Calculations with PBEsol in VASP are run on one candidate at a time to find which of 12 crystals of four elements has a formation energy of −2.41 eV/atom, within 0.08 eV/atom. Earlier calculations give the volume per atom of each candidate, and these values are listed in the following table.

| candidate | structure | volume per atom (Å³) |
|---|---|---|
| Sr2CuSO2 | Immm | 17.587 |
| Zn2CdSe2S | I-4m2 | 23.063 |
| La2GaRuO6 | P4/mmm | 11.824 |
| LiLu4InS8 | F-43m | 22.983 |
| Sr2HfPbO6 | C2/m | 14.044 |
| Mg6TeSe4S | P3m1 | 26.613 |
| HfTiAsC | P4/mmm | 15.021 |
| ZrZnCu2Se4 | I-42m | 22.553 |
| ZrHfTiSe6 | P3m1 | 20.425 |
| AgAu3Bi4O8 | Imm2 | 17.614 |
| AlGaIn4P6 | P3m1 | 23.622 |
| Sm2NiSnO6 | P4/mmm | 11.965 |

Since earlier results for crystals of four elements show that those with a larger volume per atom mostly also have a higher formation energy, the volume per atom served as a guide in choosing the next candidate.

A first calculation, for Zn2CdSe2S, returns −0.65 eV/atom. Since the value lies above the target, the search moves to a smaller volume per atom and takes Sm2NiSnO6 (11.965 Å³), which yields −2.17 eV/atom. To bring the value down, the search turns to La2GaRuO6, which has a smaller volume per atom of 11.824 Å³. Its result is −2.43 eV/atom. This crystal is the one that was looked for, and the search stopped here.